## Selecting a crystal with a prescribed shear modulus from crystals of two elements

Among 12 crystals of two elements, the aim is to find one whose shear modulus equals 135 GPa to within 9 GPa. Candidates are calculated one after another with LDA in SIESTA.

The table below lists the mean nearest-neighbour distance of every candidate, taken from earlier calculations.

```
candidate             mean nearest-neighbour distance (Å)
NbW (Cmmm)                                          2.755
SiC3 (P-4m2)                                        1.683
WTe2 (R3m)                                          2.716
MnNi (CsCl type)                                    2.451
BAs (P-6m2)                                         1.946
RuS2 (Pa-3)                                         2.247
Al2Ru (antifluorite)                                2.497
TaN (NiAs type)                                     2.182
Ta3W5 (Pmmm)                                        2.735
HfN (wurtzite)                                      2.079
Li3In (Fm-3m)                                       2.797
Bi2S3 (R-3m)                                        2.783
```

Within crystals of two elements, earlier results link a larger mean nearest-neighbour distance to a smaller value of shear modulus in most cases. The candidates are chosen accordingly. First, SiC3 is calculated, giving a shear modulus of 272 GPa. To bring the value down, the next candidate is RuS2, with a larger mean nearest-neighbour distance of 2.247 Å. Its result is 137 GPa. This crystal matches the target 135 GPa, so the search stops here after two runs.